Calculations with PBE in VASP 6.6.1 are used to find the biaxial strain in the (110) plane that brings the Drude plasma energy of TiN (rock salt) to 7.512 eV, within 0.007 eV. Calculations are available only at the following settings: -0.5, 0, +0.5 and +1 %.

At 0 %, the first run yields 7.594 eV. The value is too high. With only one run the direction is unknown, so a second run follows at +0.5 %, giving 7.556 eV. By a linear estimate, the target lies at about +1.08 %. The next run uses the nearest available setting, +1 %, and gives 7.512 eV. The value falls inside the tolerance around the target, 7.512 eV, and the search ends.